PET-MAD-S 1.6 calculations in UPET are run on 10 crystals of space group P3m1, one at a time, until one shows a basal-plane lattice thermal conductivity at 300 K of 66.32 W/(m K) within 2.00 W/(m K).

The transverse speed of sound of every candidate is known from earlier calculations and listed below.

```
candidate	transverse speed of sound (km/s)
Zn4Te2SeS	2.292
Si11Sn	4.227
Ga3SbAsP	2.755
Al3SbAsP	3.185
YScInN3	4.107
In3SbAsP	2.121
Mg3Zn3Se2S4	2.639
Al3Ga3Sb5As	2.539
MgZn3Te2Se2	2.105
B3SbAsP	4.678
```

The choice follows a trend from earlier results for crystals of space group P3m1: where the transverse speed of sound is higher, the basal-plane lattice thermal conductivity at 300 K is mostly higher as well.

1. We begin with Zn4Te2SeS. Its basal-plane lattice thermal conductivity at 300 K comes out as 10.00 W/(m K).
2. Since the value falls short of the target, we pick Al3SbAsP, with a higher transverse speed of sound of 3.185 km/s. Its result is 36.48 W/(m K).
3. Drawing a straight line through the last two points gives a transverse speed of sound of about 4.191 km/s for the target. Si11Sn, with 4.227 km/s, is the nearest remaining candidate and gives 66.38 W/(m K).

This is the crystal the search was looking for. It took three runs.